Screening crystals that contain rubidium by longitudinal speed of sound

The longitudinal speed of sound of 14 crystals that contain rubidium is not yet known. One with 3.79 km/s, within 0.10 km/s, is wanted. They are calculated one at a time with PBEsol in Quantum ESPRESSO.

The candidates and their volumes per atom from earlier calculations are listed in the table.

\begin{tabular}{lrr}
\hline
candidate & structure & volume per atom (Å³) \\
\hline
CsRbPtI6 & F-43m & 39.0 \\
CsRb3I4 & Pm-3m & 50.5 \\
Rb2S & antifluorite & 37.2 \\
Cs3RbF4 & Pm-3m & 25.4 \\
CsRb3F4 & Pm-3m & 23.3 \\
CsRbICl & P4mm & 46.5 \\
RbK2AuO & P4/mmm & 29.4 \\
Rb3AgBr4 & Pm-3m & 35.3 \\
Cs2RbI3 & P-3m1 & 44.3 \\
RbMnF3 & cubic perovskite & 14.9 \\
RbSr2AsI2 & P-6m2 & 38.0 \\
RbYS2 & R-3m & 26.4 \\
RbKCu2O4 & Amm2 & 18.3 \\
CsRbSnCl6 & F-43m & 29.7 \\
\hline
\end{tabular}

Earlier results for crystals that contain rubidium show that a larger volume per atom mostly goes with a lower longitudinal speed of sound. This guides the choice among the candidates. CsRbPtI6 goes first and gives 1.91 km/s. This is below the target. A candidate with a smaller volume per atom is needed, and RbMnF3 (14.9 Å³) is chosen. It gives 5.00 km/s. Joining the last two results with a straight line gives a target volume per atom of about 24.3 Å³. Next is CsRb3F4, the closest left at 23.3 Å³. It gives 3.30 km/s. By a straight line through the last two results, the target lies near a volume per atom of 20.9 Å³. RbKCu2O4 comes closest among the rest (18.3 Å³) and gives 4.02 km/s. After four runs, the search stops here. The wanted crystal should have a volume per atom from 18.3 Å³ to 23.3 Å³. This follows from the results so far and the search rule. No remaining candidate lies in that window. The closest result was for RbKCu2O4, with 4.02 km/s.